For NaTaO3 (Pnma) we ask which pressure gives a lattice parameter c of 5.3305 Å within 0.0060 Å. The answer comes from a series of PET-OMAD-S+D3(BJ) calculations carried out in UPET 0.3.1. We can only run the calculation at the following settings: 0, 2, 4, 6 and 8 GPa.

Our first calculation is at 0 GPa. It gives 5.4209 Å. At this point the value is too high. Recall that pressure usually shortens the lattice parameters. Following this, we move to 2 GPa, which gives 5.3878 Å. From the last two runs, a straight line suggests 5.5 GPa. We take the nearest available setting, 6 GPa, and obtain 5.3265 Å. That is within the tolerance, and the search ends here.